Which of 11 crystals that contain carbon has a minimum direct gap of 1.0 eV, within 0.1 eV? The minimum direct gap is calculated for one candidate at a time. The calculations use AM05 in VASP. A separate method was used for the structures. They were relaxed with PBE first. Each candidate comes with a known mean atomic mass. The values are listed here.

```
candidate         mean atomic mass (u)
Li3CuB4C4 (P2/m)                 14.64
Si4SnC5 (Imm2)                   29.11
ZrSi7C8 (P3m1)                   23.99
TiSiC2 (P3m1)                    24.99
Si6GeC7 (R3m)                    23.23
SiPbC2 (P3m1)                    64.83
Si2CO6 (C222)                    18.24
Si7GeC8 (P3m1)                   22.83
ZrSiC2 (P3m1)                    35.83
SiC (P6_3mc)                     20.05
Si7SnC8 (P3m1)                   25.71
```

Earlier results cover crystals that contain carbon. In them, the minimum direct gap is mostly smaller where the mean atomic mass is higher. This helps decide which candidate to try. The first candidate is Si7SnC8. Its minimum direct gap comes out at 2.4 eV. This lies above the target. A higher mean atomic mass should help. ZrSiC2 is taken next, with a mean atomic mass of 35.83 u. The result is 0.8 eV. The last two results define a straight line. That line meets the target at a mean atomic mass near 34.56 u. So Si4SnC5 is next, at 29.11 u. It yields 1.0 eV. This meets the target. The crystal is Si4SnC5, with 1.0 eV.